The strain along [0001] under uniaxial stress at which the minimum direct gap of GeSnTeSe (R3m) comes to 0.74 eV, within 0.01 eV, is sought. Calculations were performed with HSE06@PBE in GPAW 26.7.0. The geometries were taken from an earlier relaxation with PBE. No settings other than 0, +1, +2 and +3 % were considered in the calculations.

A first run is made at 0 %. It gives 0.65 eV. A value that was too low was obtained in the first run, which used one of the two extreme settings. The remaining candidates all lay on one side, and +1 % was taken next. The result was 0.68 eV. A linear estimate through the last two results gives about +3.0 %. The closest available setting, +3 %, is used next and yields 0.74 eV. The target 0.74 eV is thereby reached within the tolerance, and no further runs were made.

The runs are summarized in the following table in the order in which they were made.

<table>
<tr><th>strain (%)</th><th>minimum direct gap (eV)</th></tr>
<tr><td>0</td><td>0.65</td></tr>
<tr><td>1</td><td>0.68</td></tr>
<tr><td>3</td><td>0.74</td></tr>
</table>